**Search over the biaxial strain in the (010) plane for a target minimum direct gap of Ag3PO4 (C2/c)**

Calculations with PBE in VASP 6.6.1 were used to establish the biaxial strain in the (010) plane at which Ag3PO4 (C2/c) attained a minimum direct gap of 0.827 eV, with a tolerance of 0.009 eV. The grid of settings comprised -2, -1, 0, +1 and +2 % only.

A first calculation was made at 0 % and gave 0.926 eV. Since the value was above the target and one run gave no indication of direction, a second calculation was performed at +2 %, yielding 0.821 eV. This agreed with the target of 0.827 eV within the tolerance, and no more runs were needed after two runs.